At what biaxial strain in its plane does ZnCdP2S6 (single layer) reach an electron affinity of 4.180 eV, within 0.030 eV? I addressed this with a series of PBE calculations in GPAW. Calculations can be carried out only at the following settings: -2, -1, 0, +1 and +2 %.

I started the search at +1 %, which gave 4.329 eV.

The result is too high, but one point cannot show the direction of change, so I added a run at -1 %. This gave 3.998 eV.

A straight line through the last two runs reaches the target at about +0.1 %. The nearest available setting is 0 %, which gave 4.165 eV.

This is close enough to 4.180 eV to fall within the tolerance, so no further runs were needed.

The table below lists all the runs described above in the order in which I carried them out.

```
strain (%)  electron affinity (eV)
1                            4.329
-1                           3.998
0                            4.165
```